We seek the biaxial strain in the (010) plane at which the density of Al3GaO6 (Cm) comes to 4.389 g/cm³, within 0.010 g/cm³. Each run is a calculation with PBEsol in the unnamed plane-wave code. The available runs are limited to -4.5, -3, -1.5 and 0 %.

The search starts at 0 %, where the value is 4.201 g/cm³. The current value is too low. Since stretching a crystal usually lowers its density, the setting should move accordingly. The next run uses −1.5 %. Its value is 4.294 g/cm³. A straight line through the last two runs reaches the target at about −3.0 %. The nearest available setting is −3 %, and it gives 4.385 g/cm³. The result falls within the tolerance around the target. The search is complete after three runs.